At which pressure does the lattice parameter c of LiLaCdP2 (Pmmm) come to 5.759 Å, within 0.020 Å? We answer this with MACE-MPA-0 calculations in MACE. At present, runs can be done only at 0, 2.5, 5 and 10 GPa.

Run 1 at 0 GPa gives 5.958 Å. So far the result is too high, and pressure usually shortens the lattice parameters. The search therefore moves to 5 GPa, giving 5.749 Å.

5.749 Å at 5 GPa meets the target of 5.759 Å. Total: two runs. Exactly 5.759 Å would follow at about 4.76 GPa, interpolating between the runs.